### Target mean nearest-neighbour distance for PbO (P4/nmm): a search over share of Pb replaced by Sn

The aim is to find the share of Pb replaced by Sn at which PbO (P4/nmm) has a mean nearest-neighbour distance of 2.3123 Å, to within 0.0200 Å. I use PBE+D3(BJ) in VASP. The settings I can compute are limited to 0, 25, 50, 75 and 100 %.

I start at 75 % and obtain 2.2492 Å. The value is below the target. To find the direction, I run a second point at 50 %, which gives 2.2562 Å.

Since the last step helped but did not suffice, I go further, to 25 %, and obtain 2.2647 Å. That moved toward the target without reaching it. The next run is further on, at 0 %, and gives 2.3420 Å. I stop here without a hit. The target, 2.3123 Å, falls between the results for the adjacent settings 0 % and 25 %, and neither result is close enough. I record 0 % as the closest, with 2.3420 Å, and a linear estimate of about 10 % for the point where 2.3123 Å would be reached.